**The band gap of crystals that contain germanium and the search for a wanted value**

Among 9 crystals that contain germanium, the task is to identify a crystal whose band gap equals 2.9 eV within 0.2 eV. Each candidate in turn is calculated with HSEsol in VASP. Before these calculations, the structures were relaxed with a different method, PBEsol. The mean atomic mass of every candidate is already known and is listed in the following table.

```
candidate,structure,mean atomic mass (u)
Y2SiGeO7,Cm,35.50
SiGe3,P-4m2,61.49
Cd2GeSnP4,I-4,67.51
Ge2Sb2Te5,Cm,114.09
TiSiGe2N4O2,P1,30.92
SiGeSn2Se8,Cmm2,80.83
GeO2,P4_12_12,34.88
Li2CdGeS4,Pmn2_1,40.90
BaMgGe,half-Heusler,78.09
```

For crystals that contain germanium, it is known from earlier results that the mean atomic mass and the band gap mostly move in opposite directions: those with a higher mean atomic mass tend to have a smaller band gap. This served as a guide in choosing.

For Y2SiGeO7, the first candidate, the band gap is 6.2 eV. With the result too high, BaMgGe is chosen next for its higher mean atomic mass of 78.09 u. It gives 0.5 eV. By a linear estimate from the last two runs, the target lies at a mean atomic mass of about 60.16 u. The calculation for the nearest remaining candidate, SiGe3 with 61.49 u, gives 0.9 eV. The value falls short of the target, and the search therefore moves to a lower mean atomic mass. For Li2CdGeS4, with a mean atomic mass of 40.90 u, the result is 3.4 eV. Within the four runs that were made, no crystal reached the target. The remaining window for the mean atomic mass, bounded by 40.90 u below and 61.49 u above, follows from the results and from the rule that directed the search, and none of the untried candidates lies inside it. The nearest value obtained was that of Li2CdGeS4, 3.4 eV.